This search covers 8 crystals that contain antimony. The target density of states near the Fermi level is 0.785 states/eV per atom, within 0.020 states/eV per atom. Candidates are calculated one after the other with r2SCAN+rVV10 in VASP. The structures used here come from a relaxation with rVV10. That step came first.

The candidates, with their known mean atomic mass:

| candidate | mean atomic mass (u) |
|---|---|
| TaSbS4 (P-6m2) | 72 |
| B3SbN4 (P-6m2) | 26 |
| NbSbS4 (P-6m2) | 57 |
| NbSbSe4 (P-6m2) | 88 |
| BSbN2 (Pmma) | 40 |
| VSbS4 (P-6m2) | 50 |
| BSbN2 (P-6m2) | 40 |
| NbSbTe4 (P-6m2) | 121 |

Guide for the search: in earlier results for crystals that contain antimony, the density of states near the Fermi level is mostly higher where the mean atomic mass is higher.

First candidate: NbSbS4. Its density of states near the Fermi level comes out at 0.694 states/eV per atom. The result is too low. Next is a crystal with a higher mean atomic mass: TaSbS4, with 72 u. It gives 0.602 states/eV per atom. The result for TaSbS4 moved away from the target. This goes against the rule of thumb. So the mean atomic mass is not all that counts. The search goes on. Since the last result is too low, NbSbSe4 is chosen next for its higher mean atomic mass of 88 u. The calculation gives 0.780 states/eV per atom. This crystal is the one sought. The search ends.